## Setting the density of GaN (zinc blende) by adjustment of the share of Ga replaced by In

To find the share of Ga replaced by In that brings the density of GaN (zinc blende) to 6.407 g/cm³ within 0.040 g/cm³, a series of PBE calculations was run in VASP. Calculations are, however, available only at 0, 25, 50, 75 and 100 %, so the answer must be drawn from these settings alone.

Starting at 75 %, one obtains 6.539 g/cm³.
The result lies above the target, but one run cannot indicate the direction to move. A second run at 25 % gives 6.175 g/cm³.
On a linear estimate, the target should be met at approximately 57 %. The closest setting on offer is 50 %, and there the result is 6.388 g/cm³.
This agrees with the target of 6.407 g/cm³ to within the tolerance, and the search ends after three runs.